Calculations with PBEsol+D3(BJ) in GPAW are used to determine the share of Al replaced by Ga at which the film height of Al2TeSe (single layer) comes to 4.96 Å, within a tolerance of 0.01 Å. The calculations, however, can only be carried out at 0, 33.3, 50, 83.3 and 100 %, and at no other settings.

The first run, at 83.3 %, gives 4.92 Å. This is too low, and a single run does not tell us which way to move, so a second run is made at 33.3 %. It gives 4.98 Å. If the last two results are joined by a straight line, the target falls at about 50 %. The closest setting on offer is 50 %, which gives 4.96 Å. The result is close enough to the target value of 4.96 Å to fall within the tolerance, and the search is complete after three runs.